For Al2O3 (R-3c), the share of Al replaced by Ga giving a Grüneisen parameter of 1.417 within 0.006 is sought by calculation (PET-OMAD-S, UPET). Runs can be set up at 0, 25, 50, 75 and 100 %. Intermediate settings are not possible.

Starting at 25 %, the result is 1.385.
The value is below the target, and the direction is not yet known. Second run at 0 % gives 1.328.
A straight line through the last two runs reaches the target at about 39 %. Nearest available setting 50 %: 1.387.
Straight-line estimate: 75 %. Next run at the nearest available setting, 75 %. Result 1.418.
That meets the target 1.417 within tolerance. Search stopped after four runs.